At which share of Se replaced by S does the mean nearest-neighbour distance of SnSe2 (single layer) equal 2.6614 Å, within 0.0070 Å? PBE calculations in VASP 6.6.1 are used to answer this. Runs are available at 0, 37.5, 62.5, 75 and 100 % and at no intermediate or further settings.

A first run at 100 % results in 2.5976 Å. With the first run at the edge of the range giving too low a value, the search could only move in one direction. 62.5 % was therefore used next and gave 2.6359 Å.

A linear estimate from the last two results gives about 38 %. The closest setting that can be used is 37.5 %, and it gives 2.6631 Å. This is sufficiently close to the target of 2.6614 Å, so the search ends after three runs.

For reference, the runs described above are collected in the table below in the order in which they were made.

| share replaced (%) | mean nearest-neighbour distance (Å) |
|---|---|
| 100 | 2.5976 |
| 62.5 | 2.6359 |
| 37.5 | 2.6631 |